# A target band gap among crystals that contain yttrium

Calculations with r2SCAN in the unnamed code are used to find which of 9 crystals that contain yttrium has a band gap of 1.731 eV, within 0.200 eV. They are made for one candidate at a time. For each candidate, the volume per atom is already known from previous calculations, and the table below gathers them.

| candidate | structure | volume per atom (Å³) |
|---|---|---|
| YAl3O6 | Cm | 11.0 |
| Y3Zn2Pd | P4/mmm | 22.2 |
| YAlO3 | R-3c | 10.1 |
| YBi2BrO4 | P4/mmm | 17.4 |
| Y2ScAlN4 | Cm | 12.6 |
| YSc2Ga2InN6 | Cm | 11.6 |
| Y3AlN4 | Pm | 15.7 |
| Y2ScCuAg2O6 | C2 | 15.2 |
| YCu | CsCl type | 20.8 |

Within crystals that contain yttrium, earlier results show a larger volume per atom mostly paired with a smaller band gap, and this is what guides the choice here.

Starting with YAlO3, we find a band gap of 5.671 eV.

To bring the value down, we move to a larger volume per atom and take YBi2BrO4, at 17.4 Å³. The calculation gives 1.810 eV.

The result meets the target of 1.731 eV within the tolerance, and this crystal is the one sought.